Which biaxial strain in its plane gives NbSe2 (single layer) a mean nearest-neighbour distance of 2.598 Å? The tolerance is 0.001 Å. Runs with r2SCAN in GPAW settle this. The permitted settings are -1.5, -0.75, 0, +0.75 and +1.5 %. Runs at other settings are not possible.

Starting at +1.5 % gives a value of 2.618 Å. The result up to now is too high. The relevant fact is that stretching a crystal usually moves its atoms apart. This points toward +0.75 %. At +0.75 % the value is 2.611 Å. By a linear estimate, the target lies near -0.64 %. The next run uses -0.75 %, which is nearest. It gives 2.598 Å. With 2.598 Å, the run at -0.75 % lies within the tolerance. The search is complete after three runs.